Screening films with (001) faces for a target density of states near the Fermi level

To find a crystal among 14 films with (001) faces whose density of states near the Fermi level equals 1.273 states/eV per atom within 0.070 states/eV per atom, we calculated the density of states near the Fermi level candidate by candidate using PBE in Quantum ESPRESSO. Earlier calculations provide the mean nearest-neighbour distance for each candidate, and these values are collected in the following table.

```
candidate         crystal structure                     film  mean nearest-neighbour distance (Å)
MnP(001)                          –    9 Å, P at the surface                                 2.27
CuAuSn(001)                  I4/mmm                   13.0 Å                                 2.75
Ta2NbSi3Ge3(001)                 C2                    6.7 Å                                 2.63
Cu(001)                         fcc                    5.5 Å                                 2.54
Pd(001)                         fcc                    5.9 Å                                 2.77
NiB(001)                       Cmcm                    6.0 Å                                 1.93
Pt(001)                         fcc                    6.0 Å                                 2.76
Mg2MnB6(001)                   C2/m                   18.6 Å                                 1.93
Zr2Hf3(001)                    C2/m                   14.5 Å                                 3.09
Ti3CN2(001)                    Immm                   18.2 Å                                 2.10
TiC(001)                  rock salt                   13.0 Å                                 2.13
Tc(001)                         fcc                    3.9 Å                                 2.48
HfP(001)                  rock salt                   13.1 Å                                 2.56
TiNbMo2(001)                      –  10 Å, Nb at the surface                                 2.62
```

Since earlier results for films with (001) faces show that a higher density of states near the Fermi level is mostly found where the mean nearest-neighbour distance is larger, the search was directed accordingly. The search started with Pd(001), whose density of states near the Fermi level comes out as 2.357 states/eV per atom. As the value lies above the target, the search continued with MnP(001), which has a smaller mean nearest-neighbour distance of 2.27 Å and gives 0.629 states/eV per atom. Going by a linear estimate through the last two results, the target lies at a mean nearest-neighbour distance near 2.46 Å. Among the remaining crystals, Tc(001) is closest with 2.48 Å, and it gives 1.280 states/eV per atom. This crystal is therefore the one sought, and the search ended after three runs.